# Search over biaxial strain in the (0001) plane for a target volume per atom of TiCu (WC type)

The question addressed is at which biaxial strain in the (0001) plane the volume per atom of TiCu (WC type) reaches 14.269 Å³, within 0.020 Å³. This is answered by MACE-MPA-0 calculations in MACE 0.3.16. The choice of setting is confined to -2.4, -1.6, -0.8 and 0 %, as runs cannot be performed anywhere else.

A first run was made at 0 %, giving 14.540 Å³. Because stretching a crystal usually gives it more volume, a value that is too high indicates on which side the next setting should lie. The run is therefore made with -0.8 %. It gives 14.413 Å³. According to a straight line through the last two points, the target lies at about -1.71 %. A run at the nearest setting, -1.6 %, yielded 14.280 Å³. This agrees with the target of 14.269 Å³ within the tolerance. The search is therefore completed, after three runs.